Which of 14 crystals of space group P-4m2 that contain nitrogen has a bulk modulus of 182.2 GPa, within 7.0 GPa? To answer this, the bulk modulus is calculated for one candidate at a time with PET-OMAD-S in UPET. The following table lists the formation energy of the candidates, drawn from calculations carried out earlier.

| candidate | formation energy (eV/atom) |
|---|---|
| GaBN2 | −0.67 |
| Pt2NCl | 0.31 |
| AlBN2 | −1.09 |
| GaIn3As2N2 | 0.04 |
| ScInN2 | −0.86 |
| Al3InAs2N2 | −0.54 |
| GaInN2 | −0.26 |
| Ga4SbP2N | −0.18 |
| Ga2AsN | −0.17 |
| ScAl2Ga3N6 | −1.05 |
| Ga2PN | −0.29 |
| Al2Ga3InN6 | −0.77 |
| Al4SbP2N | −0.44 |
| YGaN2 | −0.93 |

Among crystals of space group P-4m2 that contain nitrogen, a higher formation energy has mostly gone with a lower bulk modulus in earlier results, and the choice of candidates is guided by this.

First, GaInN2 is calculated, giving a bulk modulus of 152.2 GPa.

Too low, so the search moves to a lower formation energy. Al4SbP2N, at −0.44 eV/atom, yields 88.9 GPa.

The value for Al4SbP2N departs from the target, contrary to expectation from its formation energy. Other factors play a part, and the search proceeds. Since the result falls short of the target, AlBN2 is chosen next for its lower formation energy of −1.09 eV/atom. Its value is 261.1 GPa.

A linear estimate from the last two results places the target at a formation energy of about −0.79 eV/atom. The nearest remaining candidate is Al2Ga3InN6, at −0.77 eV/atom, which yields 175.5 GPa.

This crystal matches the target within the tolerance and is the one sought.